For HfB2 (P6/mmm), a lattice parameter a of 3.0939 Å is wanted, within 0.0020 Å. The pressure that gives it is found from PBEsol calculations in CP2K. The runs are limited to 0, 2.5, 5 and 10 GPa.

At 0 GPa, a first value of 3.1293 Å is obtained. 2.5 GPa is chosen next. The reason is that the current value is too high and pressure usually shortens the lattice parameters. The run at 2.5 GPa gives 3.1201 Å. The last two runs are joined by a straight line. It meets the target at about 9.6 GPa. At 10 GPa, the nearest setting, 3.0945 Å is found. The result is close enough to 3.0939 Å, and the search is complete.